# Searching crystals with the Heusler structure for a wanted elastic constant C44

I want to find which of 17 crystals with the Heusler structure has an elastic constant C44 of 97.78 GPa, within 4.00 GPa. I calculate the elastic constant C44 for one candidate at a time with r2SCAN in GPAW 26.7.0. The volume per atom for every candidate is known from previous runs. Here they are:

```json
[
  {"candidate": "LiIn2Rh", "volume per atom (Å³)": 16.954},
  {"candidate": "LiGa2Ni", "volume per atom (Å³)": 12.498},
  {"candidate": "MnAu2Sn", "volume per atom (Å³)": 18.755},
  {"candidate": "LiGa2Au", "volume per atom (Å³)": 15.833},
  {"candidate": "LiPd2Pb", "volume per atom (Å³)": 16.737},
  {"candidate": "LiNi2Ge", "volume per atom (Å³)": 11.145},
  {"candidate": "CsNa2As", "volume per atom (Å³)": 28.735},
  {"candidate": "LiPd2Sn", "volume per atom (Å³)": 15.681},
  {"candidate": "Li2CdSi", "volume per atom (Å³)": 15.770},
  {"candidate": "LiIr2Si", "volume per atom (Å³)": 12.121},
  {"candidate": "Ca2LiTl", "volume per atom (Å³)": 28.404},
  {"candidate": "Li2TlPb", "volume per atom (Å³)": 21.397},
  {"candidate": "LiGa2Rh", "volume per atom (Å³)": 13.613},
  {"candidate": "LiNi2Sn", "volume per atom (Å³)": 13.153},
  {"candidate": "Li2CdPb", "volume per atom (Å³)": 19.692},
  {"candidate": "Li2AgSn", "volume per atom (Å³)": 17.140},
  {"candidate": "LiPd2Sb", "volume per atom (Å³)": 15.896}
]
```

From what I have seen before for crystals with the Heusler structure, the elastic constant C44 tends to fall as the volume per atom rises. I pick candidates on that basis.

Candidate 1 is Ca2LiTl. Result: 31.19 GPa.

That falls short, so I went to a smaller volume per atom with MnAu2Sn (18.755 Å³): 24.86 GPa.

With MnAu2Sn the result got further from the target, so the volume per atom alone does not decide it. To bring the value up I chose LiIr2Si, whose volume per atom of 12.121 Å³ is smaller. Its result is 121.54 GPa.

Linear estimate: volume per atom about 13.751 Å³. Nearest remaining: LiGa2Rh, 13.613 Å³. Result: 86.46 GPa.

A straight line through the last two results puts the target at a volume per atom of about 13.132 Å³. Among those left, LiNi2Sn comes nearest (13.153 Å³), and it gives 80.06 GPa.

Against the rule of thumb, LiNi2Sn took the result further from the target, which shows the volume per atom is not all that matters. To bring the value up I chose LiGa2Ni, whose volume per atom of 12.498 Å³ is smaller. Its result is 95.38 GPa.

The result for LiGa2Ni, 95.38 GPa, is close enough to 97.78 GPa. That took six runs.